The question is which of 13 crystals of three elements has a minimum optical phonon frequency of 64.94 cm⁻¹, within 3.00 cm⁻¹. The minimum optical phonon frequency is calculated with PBEsol in the unnamed plane-wave code, one candidate at a time.

Values of the bulk modulus from earlier calculations are available for all candidates and are given in the table.

```
candidate           bulk modulus (GPa)
Ga2In5Sb7 (R3m)                  44.27
ScWO4 (Cmmm)                    213.84
ScGa3C3 (P6_3/mmc)              164.54
Sr3InO (Pm-3m)                   42.20
AlInPt6 (P4/mmm)                238.87
AlCuPd2 (I4/mmm)                182.68
Ti3TaSi4 (Pmm2)                 158.60
AlCuRu2 (Heusler)               229.65
Al4CuW (I4/mmm)                 115.92
In3AsP2 (I-4m2)                  62.58
Al4CuMo (I4/mmm)                111.31
Pd6SiGe2 (P-62m)                187.75
Al4AsP3 (R3m)                    82.99
```

Earlier results for crystals of three elements show that those with a higher bulk modulus mostly have a higher minimum optical phonon frequency, and this trend guided the choice.

The initial candidate, Ti3TaSi4, has a calculated minimum optical phonon frequency of 104.52 cm⁻¹. Too high a value calls for a lower bulk modulus, so Al4AsP3, with 82.99 GPa, follows and gives 67.38 cm⁻¹. This crystal is therefore the one that was sought, and the search ended there.